This search goes through 15 crystals that contain yttrium one at a time, calculating the formation energy with PBEsol in VASP 6.6.1, until one reaches -3.575 eV/atom within 0.100 eV/atom. From earlier calculations, the candidates have the following mean nearest-neighbour distances:

| candidate | mean nearest-neighbour distance (Å) |
|---|---|
| YTeO (Cmce) | 2.46 |
| Y2HfNb (Pmm2) | 3.03 |
| Y2Hf2O7 (C2/m) | 2.01 |
| Y2MgNiCu (Cmmm) | 2.73 |
| Y2S3 (Pbcn) | 2.68 |
| YGaPb (P-62m) | 2.87 |
| SrY (Cmmm) | 3.63 |
| ErYCdAg (F-43m) | 3.15 |
| Y2ZnS4 (spinel) | 2.47 |
| Y2ScAl2In3N8 (Pm) | 2.24 |
| YCoO3 (R-3c) | 1.96 |
| LuYAl2O6 (R3) | 2.00 |
| RbYTeO (Pmm2) | 2.54 |
| Na3LuY2S6 (C2/m) | 2.73 |
| YScN2 (P-4m2) | 2.15 |

Among earlier results for crystals that contain yttrium, those with a larger mean nearest-neighbour distance mostly have a higher formation energy, which guides the choice here.

Starting with Na3LuY2S6, we obtain -1.877 eV/atom. The value is too high, so the next candidate, Y2Hf2O7, has a smaller mean nearest-neighbour distance (2.01 Å). It yields -3.595 eV/atom. This meets the target of -3.575 eV/atom, so it is the crystal in question.